# Which of the crystals that contain aluminium has the wanted shear modulus?

Our aim was to find a candidate among 12 crystals that contain aluminium with a shear modulus within 4.00 GPa of 22.49 GPa. The calculations were done one crystal at a time in UPET 0.3.1 with PET-OMat-S. Earlier calculations give us the formation energy of each candidate, listed in the following table.

```
candidate      structure  formation energy (eV/atom)
Al2InSbAs2          Imm2                       -0.28
AlGa4Co5          P4/mmm                       -0.34
Sc3AlN4             R-3m                       -1.74
Al3Ga2In3PN7          Cm                       -0.49
YScAlN3             C2/m                       -1.50
YSc2Al2N5            R3m                       -1.51
Al3In3Ni2           P2/m                        0.03
Al2Co5Cu            P3m1                       -0.07
AlGa4In3Sb8           Pm                       -0.12
Al3In3Co2CuAu         Pm                       -0.15
ScAl2InN4           P3m1                       -1.04
Al2Ga3As4P           R3m                       -0.40
```

To pick candidates, we used a trend from earlier results for crystals that contain aluminium. There, a higher formation energy mostly comes with a lower shear modulus. For AlGa4Co5, our first candidate, we get a shear modulus of 66.06 GPa. The result is too high. Al3In3Ni2, with a formation energy of 0.03 eV/atom, is a candidate with a higher formation energy, and it gives 20.16 GPa. That is close enough, so this is the one.